We want to find the biaxial strain in the (0001) plane at which SnPbSeS (R3m) has an in-plane stress of −1.34 GPa, give or take 0.10 GPa. To do so, we run calculations with LDA in SIESTA 5.4.2. The calculations can only be carried out at a fixed set of settings, namely -1.6, -0.8, +0.8 and +1.6 %.

At +0.8 %, the starting point, the result is 0.67 GPa. The value so far is too high. Since more stretching needs more tensile stress, the next setting to try is −0.8 %, on the side this points to. It gives −0.69 GPa. Following a straight line through the latest two runs leads to roughly −1.56 %. At −1.6 %, the closest setting, the value is −1.41 GPa. This result is within the tolerance, which brings the search to an end.